The formation energy of crystals that contain bromine: a search for a target value

Our question: which of 13 crystals that contain bromine has a formation energy of −0.9703 eV/atom, within 0.0500 eV/atom? We calculate the formation energy for one candidate at a time, with PBEsol in GPAW. Earlier calculations give the mean nearest-neighbour distance of each candidate. They are listed below.

```
candidate      structure  mean nearest-neighbour distance (Å)
Cs2SeI3Br3           R3m                                2.951
Tl2Cu2Br3Cl3          Cm                                2.518
Li2Al2P2IBr         P3m1                                2.397
CsScBr3         P6_3/mmc                                2.924
Cs2Tl2Br3Cl3        Fmm2                                2.931
VMnAs2Br2             Pm                                2.442
Ca2Si2As3Br3          Cm                                2.551
TlPbBr3             Pnma                                3.063
KPbIBrCl            Pmmm                                3.134
Zn2CdHgP2BrCl         Cm                                2.407
Li4Sb3Br3             Cm                                2.619
CuPb2H4BrClO4       P4mm                                1.515
Ca2AsBr             R-3m                                2.947
```

For crystals that contain bromine, past results show a trend. When the mean nearest-neighbour distance is larger, the formation energy is mostly lower. We let this guide the search. We begin with VMnAs2Br2. Its calculated formation energy is −0.3078 eV/atom. Above the target, so the next candidate should have a larger mean nearest-neighbour distance. TlPbBr3, at 3.063 Å, gives −0.9943 eV/atom. So this is the crystal that matches the target of −0.9703 eV/atom. The search ends.